ZnSiP2 (I-42d): solving for the share of P replaced by As that yields a given volume per atom

The question here is at which share of P replaced by As the volume per atom of ZnSiP2 (I-42d) reaches 20.07 Å³, within 0.10 Å³. We answer it with mBEEF calculations in VASP. The set of settings that can be run is fixed to 0, 50, 75 and 100 %.

We start at 100 % and get 21.53 Å³.

With the first run at the end of the range already too high, every remaining candidate lies on one side. The workflow picks 50 % and obtains 20.12 Å³.

The result falls within the tolerance, which completes the search.